At what pressure does the lattice parameter c of Nb2ZnSe6 (P4_2/mnm) come to 10.976 Å, within 0.010 Å? Calculations with PBEsol in CP2K answer this. The available settings are limited to 0, 2, 4, 6 and 8 GPa.

We start at 0 GPa and get 11.051 Å. Our current value is too high, and pressure usually shortens the lattice parameters. The search therefore moves to 4 GPa, which gives 10.903 Å. A linear estimate from the last two runs points to about 2.0 GPa. The nearest setting we can use is 2 GPa, and it gives 10.971 Å. That is within the tolerance, so the search ends here.